Search over the strain along [001] under uniaxial stress for a target mean nearest-neighbour distance in SrRuO3 (I4/mcm)

For SrRuO3 (I4/mcm), the strain along [001] under uniaxial stress required for a mean nearest-neighbour distance of 2.1226 Å within 0.0002 Å is located by successive MACE-MPA-0 runs in MACE. Calculations are available only at the following settings: -1, -0.5, 0, +0.5 and +1 %.

The first run, at 0 %, gives 2.1221 Å.

The result so far is too low. Given that stretching a crystal usually moves its atoms apart, +0.5 % is chosen next and yields 2.1227 Å.

The target of 2.1226 Å is thus reached within tolerance after two runs.

The interpolated setting for exactly 2.1226 Å is about +0.417 %.